Suppose we need a crystal with a longitudinal speed of sound of 6.61 km/s, within 0.20 km/s, from a set of 14 crystals of space group Pm. Calculations with PET-OMAD-S in UPET are done for one candidate after another.

Below we list the mean atomic mass of all candidates, which is already known.

```
candidate     mean atomic mass (u)
SiGe10Sn                        73
Al4AsP3                         34
Ti3TaSi3Ge                      60
Ag6AsPTe8                      111
HfTiSi4N8                       32
Al2GaInSb3As                    85
GaIn3SbAs2P                     90
AlIn5Sb4N2                      93
Ta2VCN2                         75
HfSi4GeN8                       34
MgZnCd8Se10                     89
Si8GeC7                         24
Ta5Pt3Si8                      107
PdPt3Ge4                       123
```

Since earlier results for crystals of space group Pm show that a higher mean atomic mass mostly goes with a lower longitudinal speed of sound, this trend serves as a guide in the search. A first calculation for SiGe10Sn yields a longitudinal speed of sound of 4.60 km/s. Being below the target, this points to a lower mean atomic mass, so we try Al4AsP3 at 34 u. It yields 6.66 km/s. The result agrees with 6.61 km/s within the tolerance, so this is the crystal that was sought.